We are looking for a crystal among 15 crystals that contain hydrogen whose minimum direct gap is 2.11 eV to within 0.10 eV. The minimum direct gap is calculated for one candidate after another, using LDA (VWN) in FLEUR. Before these calculations, the structures had been relaxed with another method, PBEsol.

For each candidate we already know the mean atomic mass, as the following table shows.

```
candidate,structure,mean atomic mass (u)
MgH2,rutile,8.77
YH2F,P4/mmm,27.48
KH,rock salt,20.05
BaAlGeH,P3m1,59.49
CsH,rock salt,66.96
MgH2,Pbcn,8.77
BaLiH3,cubic perovskite,29.46
Cs2AlInH6,Fm-3m,41.37
CaLiH3,cubic perovskite,10.01
Na2PtH6,Fm-3m,27.46
CsSrH3,cubic perovskite,44.71
K2MgH4,I4/mmm,15.22
Mg2OsH6,Fm-3m,27.21
LaH2F,P4/mmm,39.98
MgH2,Pnma,8.77
```

Among crystals that contain hydrogen, earlier results show that the minimum direct gap is mostly smaller when the mean atomic mass is higher. This guided which candidate we tried.

Our first choice is KH, with a calculated minimum direct gap of 3.06 eV. That is too high. The next candidate should have a higher mean atomic mass, so we choose LaH2F, with 39.98 u, and obtain 1.88 eV. That is too low. The next candidate should have a lower mean atomic mass, so we choose YH2F, with 27.48 u, and obtain 2.16 eV. With this result the crystal meets the requirement, and the search stops.